# Selection among crystals of space group P4mm that contain molybdenum by formation energy

The aim is to identify, among 8 crystals of space group P4mm that contain molybdenum, a crystal whose formation energy is -0.3015 eV/atom within 0.0200 eV/atom. Candidates are calculated sequentially with PBEsol, using Quantum ESPRESSO 7.5.

Known values of the mean atomic mass are available for all candidates and are given in the following table.

| candidate | mean atomic mass (u) |
|---|---|
| WMoSi3Ge | 72.78 |
| Ni3Pt2MoSi6 | 69.22 |
| NiCuPtMo9 | 98.41 |
| WMoO6 | 46.97 |
| TiCo3Rh3Mo | 78.67 |
| MoSiGe | 65.55 |
| W3MoSi5Ge3 | 83.82 |
| CuRuMo2 | 89.13 |

For crystals of space group P4mm that contain molybdenum, earlier results indicate that the formation energy is mostly higher where the mean atomic mass is higher. This trend is used to select the next candidate.

For the first candidate, WMoSi3Ge, the formation energy comes out as -0.4101 eV/atom. The result is too low. The next candidate therefore has a higher mean atomic mass: W3MoSi5Ge3, at 83.82 u, which gives -0.3211 eV/atom. This lies within the tolerance, which identifies this crystal as the one sought.